We search 13 crystals of four elements for one with a maximum zone-centre phonon frequency without LO shift of 740.4 cm⁻¹, within 20.0 cm⁻¹. Each candidate is calculated separately with SevenNet-l3i5 in SevenNet.

Here is the volume per atom of each candidate, taken from earlier calculations.

| candidate | structure | volume per atom (Å³) |
|---|---|---|
| Ta2WMoP4 | P3m1 | 15.332 |
| RbKZn2F6 | P4/mmm | 14.355 |
| YSc4AlN6 | C2 | 11.693 |
| Sc2GaInO6 | P-6m2 | 12.380 |
| Al2CuHgO4 | P-6m2 | 11.615 |
| Gd2I2NCl | P-4m2 | 26.875 |
| GeBiSbTe4 | P2 | 33.953 |
| MgTa2SnO8 | Amm2 | 14.181 |
| Li2NbVO6 | P4/m | 10.894 |
| Ni3PdSi3Ge | Pm | 13.244 |
| SrTiBi2O6 | R32 | 16.541 |
| Ce2TiAlO6 | P4/mmm | 11.500 |
| NbAlMoC | P-6m2 | 14.275 |

Earlier results show a trend for crystals of four elements. A larger volume per atom usually comes with a lower maximum zone-centre phonon frequency without LO shift. We choose candidates with this in mind.

We start with Li2NbVO6, which gives 824.2 cm⁻¹.

Since the result is too high, the next candidate has a larger volume per atom: Ni3PdSi3Ge, at 13.244 Å³, giving 366.4 cm⁻¹.

A straight line through the last two results puts the target at a volume per atom of about 11.324 Å³. Of the remaining crystals, Ce2TiAlO6 comes nearest (11.500 Å³). It gives 728.5 cm⁻¹.

This crystal fits, and the search is done after three runs.